## Searching barium-doped crystals for a chosen change in volume per atom

This search goes through 11 barium-doped crystals to find one whose change in volume per atom is 6.267 %, within 0.200 %. Candidates are run one at a time with PBEsol in VASP.

For each candidate, the distance to the site's neighbours is already available from earlier calculations. The values are as follows.

| candidate | crystal structure | defect | mean distance to neighbours (Å) |
|---|---|---|---|
| CsCdF3 | cubic perovskite | Ba-doped, cell of 40 atoms | 2.93 |
| CsF | rock salt | Ba-doped, cell of 32 atoms | 2.60 |
| Rb2PtCl6 | Fm-3m | Ba-doped, cell of 36 atoms | 3.35 |
| SrTiO3 | I4/mcm | Ba-doped, cell of 40 atoms | 2.79 |
| SrCd2As2 | P-3m1 | Ba-doped, cell of 30 atoms | 3.21 |
| CaHF | half-Heusler | Ba-doped, cell of 24 atoms | 2.55 |
| Rb2PdCl6 | Fm-3m | Ba-doped, cell of 36 atoms | 3.33 |
| Y2PN | R-3m | Ba-doped, cell of 28 atoms | 2.85 |
| RbLuF4 | R-3m | Ba-doped, cell of 24 atoms | 2.65 |
| SrPtSi | P2_13 | Ba-doped, cell of 24 atoms | 3.65 |
| KNiF3 | cubic perovskite | Ba-doped, cell of 30 atoms | 2.79 |

Earlier results for barium-doped crystals show that those with a larger distance to the site's neighbours mostly have a smaller change in volume per atom. This guides which candidate to try next. We start with Ba-doped Y2PN, which gives 3.519 %. Since the value is too low, we pick Ba-doped CaHF, whose distance to the site's neighbours is smaller at 2.55 Å. The calculation gives 6.302 %. Since this matches 6.267 % within the tolerance, the search ends with this crystal.